Calculations with CP2K at the PBE level are used to find the biaxial strain in the (001) plane at which VMnO4 (Cmmm) has a density of 4.675 g/cm³ ± 0.010 g/cm³. No runs are provided outside the set -2, -1, 0, +1 and +2 %.

At -2 %, the first calculation yields 4.910 g/cm³. Value so far: too high. Physically, stretching a crystal usually lowers its density. The search therefore moves to 0 %, with the result 4.801 g/cm³. Fitting a straight line to the last two results puts the target near +2.3 %. The run at +2 %, the closest available setting, gives 4.677 g/cm³. This value meets the target within the tolerance, and the search is finished after three runs.